Searching films that contain germanium for a target minimum direct gap

Target: a minimum direct gap of 0.87 eV, within 0.08 eV. Candidates: 9 films that contain germanium. Method: PBE in Quantum ESPRESSO, one crystal per run. Earlier calculations give the following values of mean nearest-neighbour distance for the candidates:

| candidate | crystal structure | film | mean nearest-neighbour distance (Å) |
|---|---|---|---|
| SnGeSiC(11-20) | P3m1 | 3.7 Å | 2.003 |
| RbKGeF6(11-20) | P3m1 | 11.7 Å | 2.035 |
| Sc2GeTe3Se(010) | Imm2 | 8.8 Å | 2.723 |
| ZrGeTe4(110) | Cmc2_1 | 11.5 Å | 2.751 |
| Ge2TeS(010) | Cm | 6.1 Å | 2.508 |
| HfGeO4(100) | I-4m2 | 5.8 Å | 1.873 |
| MgGeN2(100) | Pna2_1 | 11.1 Å | 1.881 |
| ZnGeO3(11-20) | R3c | 10.2 Å | 1.886 |
| SiGeO4(010) | Pc | 14.3 Å | 1.655 |

For films that contain germanium, previous results indicate that the minimum direct gap mostly falls as the mean nearest-neighbour distance rises: a larger mean nearest-neighbour distance tends to mean a smaller minimum direct gap. The choice of candidate follows this trend. First up is MgGeN2(100), with a calculated minimum direct gap of 1.34 eV. Since the value is too high, the next choice is SnGeSiC(11-20), whose mean nearest-neighbour distance of 2.003 Å is larger. It yields 0.78 eV. Since the value is too low, the next choice is ZnGeO3(11-20), whose mean nearest-neighbour distance of 1.886 Å is smaller. It yields 1.17 eV. Where this leaves us: the wanted crystal should have a mean nearest-neighbour distance no lower than 1.886 Å and no higher than 2.003 Å. No candidate left untried meets that condition, so the search is closed after three runs. The best result was 0.78 eV, obtained for SnGeSiC(11-20).